Using r2SCAN in VASP 6.6.1, we look for the pressure at which PbBi5 (P-62m) reaches a change in volume per atom of -4.99 %, allowing 0.30 % either way. Only a fixed set of settings is available for runs, namely 1.5, 3, 4.5 and 6 GPa.

The first run, at 6 GPa, gives -8.72 %. With the first run at one end of the range and its value too low, the remaining choices all lie on one side. Running 4.5 GPa gives -6.93 %.

A straight line through the last two runs reaches the target at about 2.9 GPa. The nearest available setting is 3 GPa, which gives -4.94 %. This falls inside the tolerance, so the search is finished.